At which pressure does the Fermi velocity of TiAl (P4/mmm) reach 4.178 ×10⁵ m/s, within 0.005 ×10⁵ m/s? Calculations with r2SCAN in the unnamed plane-wave code answer this. At settings other than 0, 2, 4, 6 and 8 GPa, no runs can be done.

The search begins at 0 GPa, with a result of 4.096 ×10⁵ m/s.

Too low: that was the outcome of the first run, made at the end of the available range. With the search now confined to one side, 4 GPa is tried next and gives 4.151 ×10⁵ m/s.

Following a straight line through the last two runs leads to about 6.0 GPa. At 6 GPa, nearest to that, the result is 4.175 ×10⁵ m/s.

This falls within the tolerance, so the search for 4.178 ×10⁵ m/s ends with three runs.

Below, the runs appear in the sequence in which they were carried out.

```
pressure (GPa)	mean Fermi velocity (×10⁵ m/s)
0	4.096
4	4.151
6	4.175
```